Task: find which of 11 crystals that contain hafnium has a formation energy of -1.9182 eV/atom, within 0.0700 eV/atom. The formation energy is calculated for one candidate at a time, with PET-MAD-S 1.6 in UPET.

From earlier calculations, the mean nearest-neighbour distance of every candidate is known. It is listed below.

\begin{tabular}{lrr}
\hline
candidate & structure & mean nearest-neighbour distance (Å) \\
\hline
Zr3HfMo2N6 & P-3m1 & 2.25 \\
ZrHf3N4 & R-3m & 2.26 \\
HfTaAl4 & F-43m & 2.72 \\
Hf5Ge3PbC3 & P3m1 & 2.35 \\
Hf3Ge3N8 & R3 & 1.89 \\
HfTaCN & P3m1 & 2.23 \\
Hf3Ge4Sn & P3m1 & 2.62 \\
HfZn2 & cubic Laves & 2.71 \\
ZrHfTi2Ge4 & Pmm2 & 2.65 \\
Hf2TiN3 & P-3m1 & 2.21 \\
Hf3Rh3Si2Ge & P-6 & 2.57 \\
\hline
\end{tabular}

Earlier results on crystals that contain hafnium are used here. In that group, the formation energy is mostly higher where the mean nearest-neighbour distance is larger.

1. First candidate: HfTaAl4. Its formation energy is -0.4038 eV/atom.
2. Too high, so we look for a smaller mean nearest-neighbour distance. Hf2TiN3 has 2.21 Å. It gives -1.9306 eV/atom.

The target was -1.9182 eV/atom. This crystal meets it, so the search stops.